Al2Os (I4/mmm): determination of the biaxial strain in the (001) plane that yields a specified volume per atom

At which biaxial strain in the (001) plane does Al2Os (I4/mmm) attain a volume per atom of 13.677 Å³, within 0.030 Å³? The question was addressed by a series of PET-OMAD-S calculations in UPET. No settings other than -1.6, -0.8, 0, +0.8 and +1.6 % are accessible in the calculations.

The search was started at +1.6 %, where a value of 14.054 Å³ was obtained. As the result is too high and stretching a crystal usually gives it more volume, the search was moved accordingly. With +0.8 %, 13.916 Å³ was obtained.

Joining the last two results by a straight line puts the target at roughly -0.59 %. At -0.8 %, the nearest available setting, the result was 13.657 Å³. This lies within the tolerance, and the search was completed.